Finding the pressure that gives Be4Te3Se (P-4m2) the wanted minimum direct gap

We're searching for the pressure that gives Be4Te3Se (P-4m2) a minimum direct gap of 3.473 eV, plus or minus 0.010 eV, by running M06 in VASP at several settings. Before these calculations, the crystal structures had already been relaxed with r2SCAN. Runs exist for 0, 2, 4 and 6 GPa. Those are the only settings we can pick from.

Starting at 0 GPa, the result is 3.508 eV. So the opening run was at the edge of the range, and it gave too high a value. There is no room to go further out, which means every remaining candidate is on one side. We take 4 GPa next and get 3.390 eV.

A linear estimate from the last two points puts the target near 1.2 GPa. So we go to 2 GPa, the closest available setting, and get 3.449 eV. Between 0 GPa and 2 GPa there is no other setting to try, and the target of 3.473 eV lies between their results. Neither is within the tolerance. The best we have is 2 GPa, with 3.449 eV. A straight-line interpolation suggests the target would sit near 1.2 GPa.

Putting it all together, this table shows each run in the sequence we did them.

| pressure (GPa) | minimum direct gap (eV) |
|---|---|
| 0 | 3.508 |
| 4 | 3.390 |
| 2 | 3.449 |